## Finding the share of S replaced by Se that gives HfS2 (single layer) a target ionisation energy

Runs with PBE in VASP 6.6.1 are used to find the share of S replaced by Se at which the ionisation energy of HfS2 (single layer) equals 6.03 eV within 0.04 eV. Calculations are available only at the following settings: 0, 25, 50, 75 and 100 %.

At 75 %, the result is 5.69 eV. Since the result is too low and one run cannot tell the direction, a second run follows at 50 %. It gives 5.80 eV. Moving further in the same direction, to 25 %, gives 6.03 eV. Here the result meets the tolerance, and the search ends.